The aim was to find which of 14 crystals that contain barium has a shear modulus of 75.5 GPa, within 3.0 GPa. Candidates were calculated one after another using MACE-MPA-0 in MACE. The table below lists the formation energy of each candidate, taken from earlier calculations.

```
candidate            formation energy (eV/atom)
BaSr2Ta3O9 (P4/mmm)                     -3.0085
Ba2CaNb3O9 (Cmmm)                       -2.8736
Ba2GaSbO6 (P4/mmm)                      -2.2755
BaYAg2O5 (P4/mmm)                       -1.6509
Ba2TiSnO6 (Fm-3m)                       -2.7761
BaTiSnPbO6 (Imm2)                       -2.3738
CsBaI3 (Cmcm)                           -1.8588
Ba4SnPbO8 (P2/m)                        -2.2044
Ba2NbSnO6 (I4/m)                        -2.5984
Ba4BiSb (Cmcm)                          -0.8107
Ba2Hf2S3O3 (Fmmm)                       -2.5997
Ba3AlO5 (I4/mcm)                        -2.7168
BaCaAl7Ga (P2)                          -0.2259
BaMnS3 (P6_3/mmc)                       -1.2123
```

Among crystals that contain barium, a higher formation energy mostly goes with a lower shear modulus, according to earlier results. We use this to guide the search. The first calculation, for Ba2TiSnO6, gave 92.7 GPa. The last result exceeded the target. We therefore moved to a higher formation energy and calculated Ba2GaSbO6 (-2.2755 eV/atom), obtaining 77.1 GPa. It is therefore the crystal that was looked for. The search required two runs.